# Searching over the biaxial strain in the (001) plane for a wanted maximum atomic spin moment of TiMnGa2 (Cmmm)

Which biaxial strain in the (001) plane gives TiMnGa2 (Cmmm) a maximum atomic spin moment of 2.466 μB? A result within 0.009 μB counts as a hit. Runs are made with PBEsol in GPAW. The calculations can be done only at 0, +0.75, +1.5 and +2.25 %.

We start at 0 %. The result is 2.392 μB. The first run was made at an extreme setting. Its result was too low. That leaves only the settings on one side. The next choice is +0.75 %, which gives 2.439 μB. By a straight line through the last two points, the target lies at about +1.18 %. We run at +1.5 %, the nearest setting. This gives 2.484 μB. The settings +0.75 % and +1.5 % are neighbours. The target of 2.466 μB lies between their results. Neither result is within the tolerance. The closer one is +1.5 %, with 2.484 μB. A straight line between the two results reaches 2.466 μB at about +1.20 %.